Using PBEsol in GPAW, candidates from 13 crystals that contain germanium are calculated in turn to find a minimum direct gap of 3.7 eV, within 0.1 eV. Relaxation was done separately, with PBE, ahead of these calculations. The table gives the mean atomic mass of each candidate, known in advance.

```
candidate   structure  mean atomic mass (u)
HfTiGe2O6      P4/mmm                 46.76
Si2GeSnO8          P1                 31.29
Hf2GeN4            Pm                 69.38
SiGeN2O            Cc                 28.95
Ge2SiN4            Pm                 32.77
SiGeSn2O8         R3m                 38.84
Si2GeCO8           P3                 22.40
ZrGeO4          I-4m2                 37.98
HfGeO3           Amm2                 59.82
Ge3Te2S         P-3m1                 84.19
Si3Ge2SnN8         Pm                 32.88
Ti2GeO6            C2                 29.37
GeSnO4           P2/c                 42.56
```

The choice follows earlier results for crystals that contain germanium: those with a higher mean atomic mass mostly have a smaller minimum direct gap.

Hf2GeN4 is calculated first and gives 1.5 eV.

To raise the result, the next crystal has a lower mean atomic mass: Si3Ge2SnN8, at 32.88 u. Its calculation gives 2.4 eV.

Since the value is too low, Si2GeCO8 is tried next for its lower mean atomic mass of 22.40 u. It gives 4.1 eV.

Linear estimate from the last two results: a mean atomic mass of about 24.87 u. Next is SiGeN2O (28.95 u), the closest left, with 3.6 eV.

Found after four runs: this crystal is within the tolerance of the target value.